**Target in-plane stress of ZrO2 (P4_2/nmc) and the corresponding biaxial strain in the (110) plane**

The aim is to establish, by PBEsol calculations in VASP, the biaxial strain in the (110) plane at which the in-plane stress of ZrO2 (P4_2/nmc) equals −6.384 GPa to within 1.000 GPa. Calculations can only be run at the following settings: -2, -1, +1 and +2 %.

A first calculation at −1 % yields −4.436 GPa. It is known that more stretching needs more tensile stress. As the present value is too high, the next run uses −2 %, which returns −9.505 GPa. Neither −2 % nor −1 % gives a result within tolerance, although the target of −6.384 GPa lies between them and no setting sits between the two. The closer of the pair is −1 %, with −4.436 GPa. Interpolating linearly gives an estimate of about −1.4 %.